For BaZnSe2 (P3m1), I searched for the pressure that gives a mean nearest-neighbour distance of 2.590 Å within 0.002 Å, using PET-MAD-S 1.6 in UPET 0.3.1. There are no runs outside 0, 0.5, 1, 1.5 and 2 GPa, so intermediate settings cannot be checked.

Starting at 0 GPa gives 2.628 Å.

Current result: too high. Pressure usually brings the atoms closer together, so the correction points one way, and 0.5 GPa is the next run. It gives 2.618 Å.

From a linear estimate the target lies at about 1.90 GPa, so next is 2 GPa, the closest available. It gives 2.591 Å.

This meets the target within the tolerance. Total: three runs.